The biaxial strain in the (010) plane that gives Ba2Ni5Ge4 (C2/m) a chosen density

For Ba2Ni5Ge4 (C2/m), the density depends on biaxial strain in the (010) plane. The aim is a value of 6.684 g/cm³, within 0.020 g/cm³. The calculations are done with r2SCAN in VASP. The settings at which a calculation may be performed are restricted to -1.6, -0.8, 0, +0.8 and +1.6 %.

A first calculation at 0 % gives 6.774 g/cm³.

So far the result was too high. It is known that stretching a crystal usually lowers its density. That pointed to +1.6 % as the next setting. The run gave 6.612 g/cm³.

A linear estimate from the last two runs points to about +0.89 %. The run at +0.8 % is the nearest possible. Its value is 6.692 g/cm³.

The target is met within the tolerance. That ends the search after three runs.